Among 16 films with (0001) faces, which reaches an ionisation energy of 4.17 eV to within 0.10 eV? Calculations with VASP at the PBE level, one crystal at a time, decide it.

From earlier calculations, the candidates have the following mean nearest-neighbour distances:

\begin{tabular}{lrrr}
\hline
candidate & crystal structure & film & mean nearest-neighbour distance (Å) \\
\hline
SnO2(0001) & P3\_221 & 6.4 Å & 2.0039 \\
In2Se3(0001) & R-3c & 6.3 Å & 2.6180 \\
CaMg2Sb2(0001) & P-3m1 & 22.7 Å & 2.9240 \\
Rh2S3(0001) & R-3c & 10.6 Å & 2.2950 \\
SrCd2As2(0001) & P-3m1 & 7.3 Å & 2.7929 \\
Na3P(0001) & P6\_3/mmc & 13.2 Å & 2.8985 \\
TiNiO3(0001) & R-3 & 13.8 Å & 1.8938 \\
SrCd2P2(0001) & P-3m1 & 22.0 Å & 2.7370 \\
ScAl2GaO6(0001) & – & 9 Å, Sc at the surface & 1.8928 \\
Tl6TeO6(0001) & R-3 & 11.2 Å & 2.1653 \\
GaInO3(0001) & R-3 & 14.3 Å & 2.0114 \\
Al5Ga2N7(0001) & – & 15 Å, Ga at the surface & 1.9143 \\
MgSnO3(0001) & R-3 & 14.3 Å & 2.0283 \\
La2O3(0001) & P-3m1 & 18.5 Å & 2.4389 \\
TiZnO3(0001) & R-3 & 14.1 Å & 1.9066 \\
Si3N4(0001) & P6\_3/m & 7.3 Å & 1.6862 \\
\hline
\end{tabular}

Among films with (0001) faces, a larger mean nearest-neighbour distance has mostly gone with a lower ionisation energy in earlier results. The choice follows this.

For Tl6TeO6(0001), the first candidate, the result is 4.30 eV.

Too high. Next is Rh2S3(0001), with the larger mean nearest-neighbour distance of 2.2950 Å, giving 5.20 eV.

The result for Rh2S3(0001) moved away from the target, against the rule of thumb, so the mean nearest-neighbour distance is not all that counts. The search continues. Since the value is too high, we pick SrCd2P2(0001) with its larger mean nearest-neighbour distance (2.7370 Å) and obtain 4.19 eV.

The result is within tolerance, so this is the crystal sought, and the search ends after three runs.